Among 11 single layers, one is sought whose electron affinity equals 3.27 eV to within 0.10 eV. Calculations with LDA in GPAW are made for a single candidate at a time. Note on method: the structures were relaxed with PBEsol ahead of, and independently of, the calculations reported here.

The candidates and their band gap, as obtained in earlier calculations, are tabulated below.

| candidate | band gap (eV) |
|---|---|
| MnBi2Te4 | 0.4 |
| SrBiTe2F | 0.8 |
| MnBi2Se4 | 0.4 |
| MoSeS | 1.6 |
| PbO | 2.6 |
| AlBN2 | 4.1 |
| Hf2SeS3 | 0.7 |
| InTe | 1.2 |
| Al4PN3 | 1.7 |
| CdGeCl6 | 2.5 |
| ZrHf4Se10 | 0.3 |

The choice is guided by earlier results for single layers, in which a larger band gap usually accompanies a smaller electron affinity.

The first candidate is Hf2SeS3, whose electron affinity comes out at 5.42 eV. With the value above the target, a candidate with a larger band gap is needed, and PbO (2.6 eV) gives 2.35 eV. A straight line through the two most recent results gives an estimated band gap of 2.0 eV for the target. Al4PN3, whose band gap of 1.7 eV is the nearest available, gives 3.32 eV. This is the crystal that was sought, and the search ends here.